The target is an effective electron mass of 1.625 mₑ, within 0.040 mₑ. The candidates are 12 crystals that contain phosphorus. They are calculated one after the other with GFN1-xTB in tblite 0.8.0.

Below are the candidates with their band gap, taken from earlier calculations.

| candidate | structure | band gap (eV) |
|---|---|---|
| B3PN2 | Imm2 | 3.2 |
| B4AsP2N | Amm2 | 0.6 |
| B3AsP2 | P3m1 | 1.8 |
| GaB7P4N4 | Pmm2 | 0.4 |
| B3PN2 | I-4m2 | 3.2 |
| B3P2N | Imm2 | 2.1 |
| B2PN | I-42d | 2.9 |
| B2PN | Ima2 | 1.6 |
| B6PN5 | P31m | 5.4 |
| AlB5P3N3 | C2 | 1.7 |
| B4P3N | Pmm2 | 1.9 |
| B6P5N | P31m | 2.4 |

Earlier results for crystals that contain phosphorus show that a larger band gap mostly goes with a larger effective electron mass. This guides the choice among these candidates.

1. We start with B6P5N, which gives 0.907 mₑ.
2. Since the result is too low, the next choice is B6PN5, with a larger band gap of 5.4 eV. The calculation gives 1.629 mₑ.

This crystal meets the target. No further candidates are needed.